One candidate at a time, the band gap is calculated with PBEsol in VASP 6.6.1 until one of 12 films with (010) faces that contain nitrogen gives 2.241 eV within 0.100 eV.

Known mean nearest-neighbour distance per candidate, taken from previous calculations:

```
candidate       crystal structure    film  mean nearest-neighbour distance (Å)
ScAlN2(010)                  Pmmn  10.9 Å                               2.0787
Al2GaN3(010)                 Imm2  14.1 Å                               1.8727
Ta3CN2(010)                  Imm2   9.0 Å                               2.0390
Hf2CN(010)                   Pmmn   4.5 Å                               2.1872
Ta2WCN2(010)                 Amm2   4.4 Å                               2.0964
AlGa2N3(010)                 Immm   6.2 Å                               2.0534
HfWN2O2(010)                   Pc  10.1 Å                               1.9206
Sr2CN2Cl2(010)               C2/m   8.5 Å                               2.0677
Ta2MoCN2(010)                Amm2  13.6 Å                               2.0300
GaAlN2(010)                Pmc2_1   5.4 Å                               1.8320
KSeCN(010)                   Pbcm  10.0 Å                               1.7509
AlIn2N3(010)                 Imm2  15.2 Å                               1.9721
```

The choice of candidate relies on earlier results for films with (010) faces that contain nitrogen, in which a larger mean nearest-neighbour distance mostly came with a smaller band gap. For Ta2WCN2(010), calculated first, the result is 0.000 eV. Being below the target, this result points to a crystal with a smaller mean nearest-neighbour distance. Al2GaN3(010), whose mean nearest-neighbour distance is 1.8727 Å, gives 2.283 eV. That matches the target within tolerance. The search ends with this crystal.